**Volume per atom across crystals of three elements: searching for a target value**

We have 12 crystals of three elements and want the one whose volume per atom is 31.147 Å³, give or take 0.900 Å³. Each candidate is calculated separately with r2SCAN+D3(BJ) in the unnamed code.

Here are the candidates with their mean atomic mass, which is known beforehand.

| candidate | mean atomic mass (u) |
|---|---|
| SnTeS (P4_2mc) | 92.8 |
| In2SbBr (Cm) | 107.8 |
| SbTeI (P3m1) | 125.4 |
| HfNb3N4 (I4/mmm) | 64.2 |
| CuBS2 (I-42d) | 34.6 |
| Bi4TeSe5 (Cm) | 135.8 |
| TeH3C4 (P2_1/c) | 22.3 |
| LaGaO3 (R-3c) | 51.3 |
| Sc2ReO5 (P4/n) | 44.5 |
| B2PN (P-6m2) | 16.7 |
| AsP3Te6 (Cm) | 93.3 |
| BaSr5O6 (P-62m) | 56.0 |

Among crystals of three elements, a higher mean atomic mass has mostly gone together with a larger volume per atom in earlier results, and we can use that to pick candidates.

The calculation for B2PN, the first candidate, gives 13.271 Å³. The result is below the target, so I moved to a crystal with a higher mean atomic mass, namely SnTeS (92.8 u). That gives 30.971 Å³. So this crystal is the one, found after two runs.